The biaxial strain in the (001) plane is sought at which the volume per atom of Sr2Ti2Sb2OF2 (I4/mmm) reaches 20.133 Å³, within 0.020 Å³. This is answered by calculations with PBE in Quantum ESPRESSO 7.5. The runs are limited to 0, +0.5, +1 and +1.5 %.

The starting point is +0.5 %. There, 20.092 Å³ is found. +1 % is chosen next. The reason is that the current value is too low and stretching a crystal usually gives it more volume. The run at +1 % gives 20.181 Å³. Between +0.5 % and +1 %, no further settings are available. The target of 20.133 Å³ falls between their results, but neither is within the tolerance. The closer value, 20.092 Å³, is given by +0.5 %. By a straight line between the two results, the target would be reached at about +0.73 %.